Finding the biaxial strain in the (10-10) plane that gives Si3N4 (P6_3/m) a target volume per atom

The task is to find the biaxial strain in the (10-10) plane that gives Si3N4 (P6_3/m) a volume per atom of 10.478 Å³, to within 0.020 Å³. The runs use PBEsol in VASP. Calculations are available only at the following settings: -2.4, -1.6, -0.8 and 0 %.

At -2.4 %, the result is 10.156 Å³. So far the result is too low. It is known that stretching a crystal usually gives it more volume. The search therefore continues with -1.6 % and obtains 10.263 Å³.

The linear estimate from the last two runs is about +0.01 %. We take 0 %, the nearest setting available, and obtain 10.476 Å³. With this value inside the tolerance, no further runs are needed.

All runs from this section are collected in the following table in the order they were carried out.

| strain (%) | volume per atom (Å³) |
|---|---|
| -2.4 | 10.156 |
| -1.6 | 10.263 |
| 0 | 10.476 |